The density of CoCu (WC type) depends on the biaxial strain in the (10-10) plane, and the task is to find the setting at which it equals 8.82 g/cm³ within 0.01 g/cm³. All calculations use MACE-MPA-0 in MACE. It should be kept in mind that the runs are restricted to the settings 0, +0.75, +1.5 and +2.25 %.

The search begins at 0 %, where the result is 8.89 g/cm³. So far the value is too high. Since stretching a crystal usually lowers its density, the next setting should lie on the side that corrects this, and +1.5 % was chosen. It gave 8.75 g/cm³. A straight line through the last two results reaches the target at about +0.75 %. The nearest available setting is +0.75 %, which gives 8.82 g/cm³. This result lies close enough to the target, so no further runs are needed.

The runs discussed so far are summarised in the table below, which keeps the order in which they were performed.

```
strain (%)  density (g/cm³)
0                      8.89
1.5                    8.75
0.75                   8.82
```